**Crystals of three elements with a given density**

Among 10 crystals of three elements, one with a density of 6.4 g/cm³ within 0.1 g/cm³ is sought. PBEsol calculations in the unnamed code treat one candidate at a time.

The candidates and their mean atomic masses, known in advance:

| candidate | structure | mean atomic mass (u) |
|---|---|---|
| Sb4Te3Se3 | C2/m | 110.7 |
| TaNbS8 | P422 | 53.0 |
| SiGe2Sn | I2_12_12_1 | 73.0 |
| Al2PN | P3m1 | 24.7 |
| SiGe2Sn | R3m | 73.0 |
| Li2TmIn | Heusler | 74.4 |
| HfSiC2 | R3m | 57.6 |
| In3P2N | P3m1 | 70.1 |
| NiAgAu2 | F-43m | 140.1 |
| SnPb6Te7 | R-3m | 161.1 |

The candidates are crystals of three elements. Earlier results for crystals of three elements indicate that a higher mean atomic mass mostly comes with a higher density, and this guides which candidate is tried.

Starting with Li2TmIn, the calculated density is 6.1 g/cm³.

The result falls short of the target. Next is NiAgAu2, whose mean atomic mass is higher at 140.1 u, and it gives 15.1 g/cm³.

Too high: the search moves to a lower mean atomic mass, choosing Sb4Te3Se3 (110.7 u). The result is 6.4 g/cm³.

This crystal is the one sought, and the search ends after three runs.